For LuScSi2O7 (C2), the pressure is adjusted until the minimum direct gap comes to 4.90 eV, within 0.01 eV. The minimum direct gap is calculated with PBEsol in GPAW. Runs are available only at 0, 2, 4 and 8 GPa.

The search starts at 0 GPa. The result is 4.81 eV. The starting setting was the most extreme one available. Its value fell short of the target. Settings on the far side do not exist, so the search moved the other way. With 4 GPa, the value is 4.89 eV. The search finished after two runs. The last result is within the tolerance.